**On the biaxial strain in the (110) plane at which K2HF (P4/mmm) attains a set density**

For K2HF (P4/mmm), the biaxial strain in the (110) plane is varied until the density equals 1.934 g/cm³ within 0.005 g/cm³. All runs use PET-MAD-S 1.6 in UPET 0.3.1. No settings other than 0, +1, +2 and +3 % are available for runs.

First, 0 % is tried, giving 2.031 g/cm³. So far the result is too high. It is known that stretching a crystal usually lowers its density. The next setting was therefore +1 %, which gave 1.996 g/cm³. A straight line through the two latest results meets the target at about +2.8 %. The setting +3 % is taken as nearest and gives 1.931 g/cm³. With this, the target of 1.934 g/cm³ is matched within the tolerance. The search ends here.